## Search among crystals that contain tin for a target minimum direct gap

Which of 15 crystals that contain tin has a minimum direct gap of 2.916 eV, within 0.100 eV? The minimum direct gap is calculated with r2SCAN in GPAW, one candidate at a time. The crystal structures had been relaxed beforehand with a different method, PBE.

The table below gives the known mean atomic mass of every candidate.

| candidate | mean atomic mass (u) |
|---|---|
| Si2SnCO8 (P3) | 26 |
| Sr2ZrSnO6 (C2/m) | 48 |
| Cs2SnPbCl6 (P4/mmm) | 80 |
| GeSn2Te3 (P-3m1) | 115 |
| TiSnS4 (I-4m2) | 49 |
| Sr2TiSnO6 (I4/m) | 44 |
| SnO2 (P3_221) | 50 |
| SnPb2S4 (Ama2) | 94 |
| Si4SnC5 (P3m1) | 29 |
| SnPb2Se4 (Ama2) | 121 |
| SnPb2Te4 (Ama2) | 149 |
| TiSnO3 (cubic perovskite) | 43 |
| SnPbTeS (R3m) | 121 |
| SnPb3Te4 (P4/mmm) | 156 |
| BaSnO3 (cubic perovskite) | 61 |

The choice is guided by earlier results for crystals that contain tin: in these, a higher mean atomic mass mostly accompanies a smaller minimum direct gap.

The calculation for GeSn2Te3, the first candidate, gives a minimum direct gap of 0.238 eV. This is too low, so a crystal with a lower mean atomic mass is taken next: Si2SnCO8, whose mean atomic mass is 26 u. It gives 3.281 eV. From a straight line through the last two points, a mean atomic mass of about 37 u is expected to meet the target. TiSnO3 comes closest at 43 u and gives 1.373 eV. A linear estimate places the target at a mean atomic mass of about 29 u. Among the remaining candidates, Si4SnC5 is nearest with 29 u, and its result is 2.894 eV. This crystal is the one sought, and the search ends here.